## Tuning the volume per atom of ZnSiO3 (R32) through the biaxial strain in the (0001) plane

The aim of this part of the work was to locate the biaxial strain in the (0001) plane for which the volume per atom of ZnSiO3 (R32) equals 8.809 Å³ within a tolerance of 0.010 Å³. The calculations were carried out with PBEsol in GPAW 26.7.0. Since runs are possible only at -1.5, -1, -0.5 and 0 %, the answer is restricted to these values.

We began at 0 %, where the calculation yields 8.939 Å³.

It is known that stretching a crystal usually gives it more volume. As the current result was too high, this pointed to -1 % as the next setting, and the run there gave 8.809 Å³. This value lies within the tolerance, so the search was complete after two runs.